Finding the share of Bi replaced by Sb at which PbBi2Te4 (single layer) reaches a given ionisation energy

Problem: find the share of Bi replaced by Sb for which the ionisation energy of PbBi2Te4 (single layer) equals 5.13 eV within a tolerance of 0.01 eV. Calculations use PBEsol in the unnamed code. Consider only 0, 16.7, 66.7, 83.3 and 100 %, since runs at any other setting are not possible here.

At 16.7 %, the calculation yields 5.33 eV. The result exceeds the target. With only one run the direction is unknown, so we calculate at 83.3 % as well and obtain 5.13 eV. The value is accepted. In total, two runs were made.